Biaxial strain in the (001) plane required for a target density in ReWO6 (P4/mmm)

For ReWO6 (P4/mmm), the biaxial strain in the (001) plane is varied until the density is within 0.020 g/cm³ of 7.027 g/cm³. The runs use PBE in VASP. Only the following settings can be computed: -0.75, 0, +0.75 and +1.5 %.

Starting at 0 %, the result is 6.975 g/cm³. So far the result is too low. It is known that stretching a crystal usually lowers its density. This points to -0.75 % as the next setting, and it gives 7.072 g/cm³. The search ends without a setting inside the tolerance. Of the two neighbours -0.75 % and 0 %, which bracket 7.027 g/cm³, the closer result comes from -0.75 %, with 7.072 g/cm³. Interpolating linearly between them gives about -0.40 %.